Target: a minimum optical phonon frequency of 135 cm⁻¹, within 5 cm⁻¹. Candidates: 8 crystals that contain magnesium. Method: PBE+D3 in SIESTA 5.4.2, one candidate at a time. Candidates and their known mean atomic mass:

| candidate | mean atomic mass (u) |
|---|---|
| MgF2 (rutile) | 20.77 |
| MgGeN2 (R3m) | 31.24 |
| MgSiN2 (R3m) | 20.10 |
| Mg4TeSe3 (P-43m) | 57.72 |
| MgZnCdO3 (P3m1) | 41.68 |
| MgSnN2 (R3m) | 42.76 |
| MgZn2HgTe4 (P-4m2) | 108.26 |
| MgZnHgTe3 (P3m1) | 112.18 |

The search relies on a rule for crystals that contain magnesium. From earlier results, those with a higher mean atomic mass mostly show a lower minimum optical phonon frequency.

1. The first candidate is MgZn2HgTe4. Its minimum optical phonon frequency comes out as 16 cm⁻¹.
2. Too low. We pick a candidate with a lower mean atomic mass, MgGeN2 (31.24 u). The result is 134 cm⁻¹.

This crystal is the match. The search took two runs.